Target volume per atom of TaWMo2C4 (P-6m2): determination of the required strain along [1-100] under uniaxial stress

The strain along [1-100] under uniaxial stress at which the volume per atom of TaWMo2C4 (P-6m2) reaches 12.004 Å³ within 0.009 Å³ is sought. It is determined by PBEsol calculations with GPAW 26.7.0. Only -3, -1.5, 0, +1.5 and +3 % are supported as settings for new runs.

A first run is made at 0 %, giving 12.059 Å³. It is known that stretching a crystal usually gives it more volume. With the current value too high, -3 % was therefore chosen next, and 11.981 Å³ was obtained. Linear estimation from the last two runs gives about -2.1 %. The run is made at -1.5 %, the closest available, with the result 12.025 Å³. The search ends without a match. The results for -3 % and -1.5 %, which are adjacent settings, bracket 12.004 Å³, yet both fall outside the tolerance. -1.5 % comes closest, at 12.025 Å³. Linear interpolation places the target at roughly -2.2 %.

Listed below are all of the runs mentioned, in the order in which they were performed.

```
strain (%)  volume per atom (Å³)
0                         12.059
-3                        11.981
-1.5                      12.025
```